The question here is at which share of In replaced by Al the maximum zone-centre vibration frequency of InSe (C2/m) reaches 448 cm⁻¹, within 10 cm⁻¹. We answer it with rVV10 calculations in the unnamed plane-wave code. The available settings for this search are 0, 25, 50, 75 and 100 %, so the answer has to be taken from these alone.

At 50 %, the starting point, the result is 322 cm⁻¹.

The value is below the target. Since one run alone does not indicate the direction, we try 100 %, which gives 444 cm⁻¹.

This is within the tolerance of the target, so the search ends here.